The task: among 13 crystals that contain molybdenum, find one with a mean nearest-neighbour distance of 2.5511 Å, within 0.0200 Å. Each candidate is calculated in turn with r2SCAN in the unnamed code.

We already have the mean atomic mass for all candidates:

| candidate | structure | mean atomic mass (u) |
|---|---|---|
| WMo3N4 | P6_3mc | 66.0 |
| Ti2AlMo | Heusler | 54.7 |
| AlMo3 | P4/mmm | 78.7 |
| TiNbMo2 | Cmmm | 83.2 |
| AgMo | R-3m | 101.9 |
| ZrTaMo2Si8 | C222 | 57.4 |
| Ba2NiMoO6 | Fm-3m | 52.5 |
| Nb2V3Mo | R-3m | 72.4 |
| Mo5Ge3 | P6_3/mcm | 87.2 |
| V3MoC2 | P-3m1 | 45.5 |
| NbWMo2 | P4/mmm | 117.2 |
| TaWMoP3 | P3m1 | 92.3 |
| Zr2WMoSi4Ge4 | Pmm2 | 72.1 |

The choice is guided by earlier results. In crystals that contain molybdenum, a higher mean atomic mass mostly comes with a larger mean nearest-neighbour distance. First up: V3MoC2, with a mean nearest-neighbour distance of 2.0364 Å. That is too low. So a crystal with a higher mean atomic mass comes next: Mo5Ge3, whose mean atomic mass is 87.2 u. It gives 2.5472 Å. The result matches 2.5511 Å within the tolerance. The search among the crystals stops here.